PBEsol calculations with VASP locate the biaxial strain in the (0001) plane giving NbV2N3 (P-6) a mean nearest-neighbour distance of 1.9619 Å (tolerance 0.0020 Å). The accessible settings are restricted to 0, +0.75, +1.5 and +2.25 %.

A first calculation at 0 % yields 1.9494 Å. The result so far is too low. Given that stretching a crystal usually moves its atoms apart, +1.5 % is run next and yields 1.9679 Å.

The last two results, joined by a straight line, meet the target near +1.01 %. At +0.75 %, the closest available setting, the value is 1.9585 Å. Settings +0.75 % and +1.5 % are neighbours whose results enclose the target of 1.9619 Å. Neither is within tolerance, so no setting qualifies. The closest result, 1.9585 Å, comes from +0.75 %. A linear estimate places the target at about +1.02 %.